## Selecting from films with (11-20) faces by ionisation energy

Among 10 films with (11-20) faces, the search is for one with an ionisation energy of 6.7 eV within 0.1 eV, using LDA calculations in Quantum ESPRESSO 7.5, one candidate at a time. Relaxation of the crystal structures had been done beforehand with r2SCAN.

Listed below is the band gap of every candidate, as obtained in earlier calculations.

| candidate | crystal structure | film | band gap (eV) |
|---|---|---|---|
| Cd2TeS(11-20) | R3m | 8.7 Å | 1.26 |
| MgScGaO4(11-20) | R3m | 6.6 Å | 3.20 |
| HgCdTe2(11-20) | P3m1 | 4.6 Å | 1.79 |
| Mg3Se2S(11-20) | P3m1 | 8.3 Å | 2.73 |
| InAlN2(11-20) | R3m | 9.9 Å | 0.85 |
| KBrO3(11-20) | R3m | 17.8 Å | 3.89 |
| AlInAsP(11-20) | P3m1 | 8.2 Å | 1.59 |
| Li2HCl(11-20) | R-3m | 8.3 Å | 3.30 |
| Si6GeC(11-20) | R3m | 3.7 Å | 0.55 |
| ScAl2InN4(11-20) | P3m1 | 8.3 Å | 1.44 |

Among films with (11-20) faces, a larger band gap has mostly gone with a higher ionisation energy in earlier results. The choice of candidates follows this trend.

A first calculation, for InAlN2(11-20), yields an ionisation energy of 5.5 eV. Since the result is below the target, the next candidate has a larger band gap. The choice is Li2HCl(11-20) (3.30 eV), which gives 5.4 eV. With Li2HCl(11-20), the result moves away from the target, so the band gap cannot be all that matters. The search proceeds. With the result too low, KBrO3(11-20) is chosen for its larger band gap of 3.89 eV. It yields 6.7 eV. Here the search stops, since this crystal meets the target within the tolerance.